Tuning the volume per atom of Li2HgGeO4 (C222_1) through the strain along [010] under uniaxial stress

This search looks for the strain along [010] under uniaxial stress at which the volume per atom of Li2HgGeO4 (C222_1) equals 13.31 Å³, with a tolerance of 0.01 Å³. The calculations are done with PBE in CP2K 2026.2. Results can be obtained at -1.5, 0, +1.5 and +3 %, but not at intermediate settings.

The first run, at 0 %, gives 13.25 Å³. So far the result is too low. It is known that stretching a crystal usually gives it more volume. The search therefore moves to +3 %, which gives 13.38 Å³. A straight line through the last two runs reaches the target at about +1.4 %. The nearest available setting is +1.5 %, which gives 13.31 Å³. With the target at 13.31 Å³, the result falls within the tolerance. The search therefore stops.

The runs described above are listed below in the order in which they were made.

```
strain (%)  volume per atom (Å³)
0                          13.25
3                          13.38
1.5                        13.31
```